The question here is at which biaxial strain in the (001) plane the volume per atom of AlP (zinc blende) comes within 0.050 Å³ of 20.834 Å³. I answered it with GFN1-xTB calculations in tblite 0.8.0. My runs can be set up at -4.5, -3, -1.5 and 0 % and nowhere else.

I started at 0 %, which gives 21.495 Å³. The current value is too high. From physics, stretching a crystal usually gives it more volume. The next setting is therefore -1.5 %, and there the value is 21.173 Å³.

Taking the last two runs and joining them by a straight line gives about -3.1 % for the target. Running -3 %, the closest available, gives 20.832 Å³. The result meets the target of 20.834 Å³ within the tolerance, so the search ends after three runs.